### Search over biaxial strain in the (001) plane for a target band gap of Tl2SnCl6 (Fm-3m)

Using the unnamed code with r2SCAN, I looked for the biaxial strain in the (001) plane at which the band gap of Tl2SnCl6 (Fm-3m) came to 2.858 eV, allowing a deviation of 0.010 eV. The set of settings open to calculation was -3.6, -2.4, -1.2 and 0 %, and nothing else.

The starting point was -2.4 %, and the run there gave 2.778 eV. The result fell short of the target, and I did not yet know which way to go, so I ran -1.2 % next to find out. It gave 2.864 eV. With that run inside the tolerance, the search was complete after two runs. By interpolation between the runs, the value of exactly 2.858 eV corresponded to roughly -1.28 %.